The search covers 11 crystals of four elements, with an effective hole mass of 0.94 mₑ, within 0.04 mₑ, as the aim. One candidate at a time is calculated with r2SCAN in the unnamed code.

The band gap of each candidate, known from earlier calculations, is listed below.

| candidate | structure | band gap (eV) |
|---|---|---|
| AlGa4InAs6 | Cm | 0.996 |
| ThHfSi2O8 | I-4m2 | 5.223 |
| NaGaSnS4 | I-4 | 2.893 |
| AlAgTeSe | I2_12_12_1 | 1.607 |
| YScAl2O6 | P-3m1 | 4.672 |
| AlInBAs3 | Cm | 0.640 |
| CdSi2SnO7 | C2 | 3.568 |
| MgCdSn2P4 | I-4 | 1.319 |
| LiGaSnS4 | I-4 | 2.750 |
| LaAl2BiO6 | I-42m | 3.045 |
| YScGaN3 | C2/c | 1.362 |

For crystals of four elements, earlier results show that a larger band gap mostly goes with a larger effective hole mass, and this guides the choice.

The first candidate is CdSi2SnO7, with an effective hole mass of 1.75 mₑ.

Since the result is too high, MgCdSn2P4 is taken next, with its smaller band gap of 1.319 eV. It gives 0.27 mₑ.

A linear estimate from the last two results places the target near a band gap of 2.337 eV. The closest remaining candidate is LiGaSnS4 (2.750 eV), which gives 0.76 mₑ.

The last two results, joined by a straight line, point to a band gap of about 3.276 eV. Of the remaining crystals, LaAl2BiO6, with 3.045 eV, is closest and gives 1.25 mₑ.

A straight line through the last two results puts the target at a band gap of about 2.858 eV. Of the crystals left, NaGaSnS4 comes nearest, at 2.893 eV, and gives 0.95 mₑ.

The search ends with NaGaSnS4, whose value of 0.95 mₑ meets the target, after five runs.